We look for a crystal among 13 crystals of space group R-3c whose mean nearest-neighbour distance is 2.090 Å, to within 0.020 Å. Each candidate is calculated in turn, using MACE-MPA-0 in MACE.

Below, the candidates are listed with their known mean atomic mass.

| candidate | mean atomic mass (u) |
|---|---|
| Sr3Co2O6 | 43.34 |
| SrTiO3 | 36.70 |
| Ti3O2 | 35.12 |
| AlGaO3 | 28.94 |
| TaCuO3 | 58.50 |
| Ta4Ag2O11 | 65.62 |
| Sr3CdPtO6 | 60.58 |
| LaTiO3 | 46.95 |
| LiNbO3 | 29.57 |
| MgCO3 | 16.86 |
| YFeO3 | 38.55 |
| CdSiO3 | 37.70 |
| Lu2Se3 | 117.37 |

Among crystals of space group R-3c, a higher mean atomic mass mostly goes with a larger mean nearest-neighbour distance. The search uses this rule to choose the next candidate.

1. The first candidate is AlGaO3. Its mean nearest-neighbour distance comes out as 1.854 Å.
2. The target is higher than this result. A candidate with a higher mean atomic mass is therefore chosen. LaTiO3, at 46.95 u, gives 2.106 Å.

The tolerance is met by this crystal. The search took two runs in total.